### Which of the crystals of space group R-3m that contain nitrogen meets the longitudinal speed of sound requirement

Out of 13 crystals of space group R-3m that contain nitrogen, one with a longitudinal speed of sound of 6.5 km/s is wanted, within 0.1 km/s. The longitudinal speed of sound of each candidate is calculated separately, with SevenNet-0 in SevenNet.

Previous calculations provide the volume per atom for all candidates, summarised here.

```
candidate  volume per atom (Å³)
Zr2Ti2VN5                10.631
Ti4CrN5                   9.601
YGa4N5                   10.815
BaZrN2                   16.274
TiMoN2                    9.598
RbTaN2                   14.959
Sc4InN5                  11.726
Zr2NO                    12.272
Ni4N                      9.862
Sc3GaN4                  10.959
Zr3Nb2N5                 11.802
Sc3InN4                  11.768
Ge3Sn3N8                 11.971
```

The selection is guided by a trend seen in earlier results for crystals of space group R-3m that contain nitrogen: a larger volume per atom mostly comes with a lower longitudinal speed of sound.

First, RbTaN2 is calculated, giving 5.2 km/s.

The result is below the target. We therefore move to a crystal with a smaller volume per atom, namely Zr2NO (12.272 Å³), which gives 6.1 km/s.

A linear estimate puts the target at a volume per atom of about 11.078 Å³. Of the remaining crystals, Sc3GaN4 comes closest with 10.959 Å³, and its calculation gives 8.4 km/s.

From the last two results, a straight line reaches the target at a volume per atom of roughly 12.044 Å³. The remaining candidate closest to this is Ge3Sn3N8, at 11.971 Å³, and it gives 6.4 km/s.

The result lies within the tolerance, which makes this the crystal the search set out to find.